The aim was to find the biaxial strain in the (001) plane at which the volume per atom of KTaO3 (cubic perovskite) reached 11.962 Å³, within 0.040 Å³. Calculations with PBEsol in VASP were used to answer this. The workflow allowed runs at -3.6, -2.4, -1.2 and 0 % and at no other settings.

The first run, at 0 %, gave 12.706 Å³. At this point the result was too high. It is known that stretching a crystal usually gives it more volume. The search therefore moved to -2.4 %, which gave 12.210 Å³. The last two runs, joined by a straight line, pointed to about -3.6 %. At -3.6 %, the closest available setting, the result was 11.966 Å³. This value was accepted as within the tolerance, which ended the search.